### Selecting among crystals of space group P3m1 that contain copper by formation energy

One candidate at a time, PBEsol calculations in VASP 6.6.1 give the formation energy of 11 crystals of space group P3m1 that contain copper, until one reaches -0.47 eV/atom within 0.05 eV/atom.

For each candidate, the mean nearest-neighbour distance is already known from earlier calculations:

\begin{tabular}{lr}
\hline
candidate & mean nearest-neighbour distance (Å) \\
\hline
ZnCuS2 & 2.26 \\
LiCuBrF & 2.07 \\
GaCuSe2 & 2.37 \\
Cu6Te2Se3S & 2.38 \\
Al2Cu3Ag & 2.58 \\
MgZnCu2O4 & 1.94 \\
Al3CoNiCu & 2.46 \\
InNi3CuAg & 2.52 \\
ZnCd2CuO4 & 2.04 \\
AlIn5Cu3 & 2.64 \\
Co6Cu5Ru3 & 2.48 \\
\hline
\end{tabular}

Earlier results for crystals of space group P3m1 that contain copper show that those with a larger mean nearest-neighbour distance mostly have a higher formation energy. The search uses this to choose the next candidate.

Calculation of Al2Cu3Ag comes first and gives -0.04 eV/atom.

Too high. The next candidate, Cu6Te2Se3S, has a smaller mean nearest-neighbour distance of 2.38 Å and gives -0.08 eV/atom.

With the value too high, ZnCuS2 follows, with a smaller mean nearest-neighbour distance of 2.26 Å. It yields -0.47 eV/atom.

That is within the tolerance, which ends the search with this crystal.